**How to set the biaxial strain in the (001) plane so that AlInBi2 (P-4m2) reaches a chosen mean nearest-neighbour distance**

The question is at which biaxial strain in the (001) plane the mean nearest-neighbour distance of AlInBi2 (P-4m2) reaches 2.8147 Å, within 0.0010 Å. I answered it with PET-MAD-S 1.6 calculations in UPET. The settings available are 0, +0.8, +1.6 and +2.4 %. No other values can be run.

A first calculation at 0 % comes out at 2.8075 Å.

At this point the result is too low. The physics helps here: stretching a crystal usually moves its atoms apart. So +1.6 % is the sensible next step, and it returns 2.8223 Å.

A linear estimate from the last two runs says about +0.78 %. So the next run is at +0.8 %, the nearest available, giving 2.8147 Å.

The result is within the tolerance around the target, which ends the search after three runs.